# In-plane stress of VCrNi8 (P4/m) as a function of biaxial strain in the (001) plane

Target: in-plane stress of VCrNi8 (P4/m) equal to 5.3 GPa ± 0.7 GPa, varying the biaxial strain in the (001) plane. Method: PBEsol, run in the unnamed code. Calculations are available only at the following settings: -2.4, -1.2, +1.2 and +2.4 %.

Run 1: at +1.2 %, result 3.2 GPa. It is known that more stretching needs more tensile stress. With the present value too low, the next run uses +2.4 % and gives 5.7 GPa. The result lies within the tolerance, so the search ends here.